Adjustment of share of O replaced by N to set the lattice parameter c of YScSi2O7 (C2)

Calculations with PBEsol in VASP were used to find the share of O replaced by N giving YScSi2O7 (C2) a lattice parameter c of 4.7133 Å, within 0.0020 Å. No runs were possible between or beyond the listed settings, which were 0, 4.76, 7.14 and 14.29 %.

At 0 %, the first run gave 4.6958 Å. With the first run already at the end of the available settings and its result too low, only one side was left to search. The run at 7.14 % followed and gave 4.7236 Å.

A linear estimate from the last two runs put the target at about 4.5 %. The run was made at 4.76 %, the nearest available, and gave 4.7147 Å. This was close enough to 4.7133 Å, and the search was closed after three runs.

The table below records every run in the order in which it was carried out.

```
share replaced (%)   c (Å)
0                   4.6958
7.14                4.7236
4.76                4.7147
```